Which of 13 crystals that contain yttrium has a Debye temperature of 590 K, to within 10 K? We calculate the Debye temperature for one candidate at a time, using MACE-MPA-0 in MACE. The mean atomic mass is already known for every candidate and is listed in the table below.

| candidate | structure | mean atomic mass (u) |
|---|---|---|
| YGa5N6 | Cm | 43.46 |
| YNbO4 | P2_1 | 40.97 |
| LaYAl2O6 | Imm2 | 37.78 |
| Y2ScGaO6 | R3 | 38.85 |
| YNbCd2O6 | Cc | 50.26 |
| YScSi2O7 | C2/c | 27.46 |
| YSc2BiO6 | P-3m1 | 48.38 |
| LaYAu2O4 | P-6m2 | 85.72 |
| YGaN2 | P3m1 | 46.66 |
| BaY2FeO6 | R-3 | 46.70 |
| YTaO4 | P2_1/c | 55.64 |
| Y2ScAg3O6 | C2/m | 53.53 |
| YP | rock salt | 59.94 |

Earlier results for crystals that contain yttrium show that mean atomic mass and Debye temperature mostly move in opposite directions, so that a higher mean atomic mass tends to go with a smaller value of Debye temperature. We use this to guide the choice among the candidates.

We start with YNbO4, for which the calculation gives 488 K. We are below the target and therefore move to a lower mean atomic mass. For YScSi2O7, at 27.46 u, we find 589 K. This crystal is therefore the one we were looking for.